Finding the share of O replaced by S that gives ScBO3 (R-3c) the volume per atom I want

The aim is to locate the share of O replaced by S for which the volume per atom of ScBO3 (R-3c) comes to 10.21 Å³ within 0.50 Å³, using PBE in CP2K. Runs are only possible at 0, 33.3, 66.7, 83.3 and 100 %, so the answer has to come from one of those settings.

At 33.3 %, the first result is 12.69 Å³. That is higher than wanted. To find out in which direction to move, a second run was done at 83.3 %, with the result 17.58 Å³. A straight line through the last two runs reaches the target at about 8 %. The nearest available setting is 0 %, which gives 10.27 Å³. That is within the tolerance of the target, so the search stops here.